We want the thickness of a film with (010) faces at which FeCoNi (Imm2) has a density of states near the Fermi level of 1.201 states/eV per atom. A deviation of up to 0.020 states/eV per atom is acceptable. The calculations use PBE in SIESTA 5.4.2. The atomic positions and cells had already been relaxed with PBEsol. Runs are available only at 3.5, 5.3, 7 and 8.8 Å.

The search starts at 8.8 Å, which gives 1.138 states/eV per atom. The search starts at the edge of the range of settings. That first value is already too low. So every remaining candidate lies on one side. Next comes 5.3 Å. The result is 1.192 states/eV per atom. The result is close enough to 1.201 states/eV per atom. The search is complete after two runs.